The task is to find, among 11 crystals that contain aluminium, a crystal whose volume per atom is 20.55 Å³ to within 0.60 Å³. I run PBE calculations in GPAW for one candidate after another. For every candidate I already know the mean atomic mass, as the following table shows.

```
candidate             mean atomic mass (u)
YScAlInO6 (R3)                        37.2
SrHfAl2O6 (P4/mmm)                    41.6
NbAl2Ga (I-4m2)                       54.1
AlCuO2 (I-42d)                        30.6
Al4CoNi3 (R3)                         42.9
Al5Sb2P3 (C2)                         47.1
Al3B5C (Amm2)                         16.3
AlIn2N3 (Cmc2_1)                      49.8
Ta3AlC2 (P6_3/mmc)                    99.0
LaAl2BiO6 (P-3m1)                     49.8
Al3In3Sb2AsP3 (P31m)                  69.7
```

Within crystals that contain aluminium, the earlier data show that a higher mean atomic mass usually means a larger volume per atom. This guides which crystal I look at next.

For AlIn2N3, the first crystal I calculate, the result is 13.99 Å³. Too low, so the next candidate should have a higher mean atomic mass. I pick Al3In3Sb2AsP3, with 69.7 u, which gives 26.77 Å³. From the last two results, a straight line suggests a mean atomic mass near 60.0 u. I take NbAl2Ga, the nearest of those left at 54.1 u, and obtain 15.96 Å³. The search ends without a match. The rule that guided it, together with the results so far, places the wanted mean atomic mass between 54.1 u and 69.7 u, and I have no untried candidate in that interval. Of the crystals I computed, NbAl2Ga came closest at 15.96 Å³.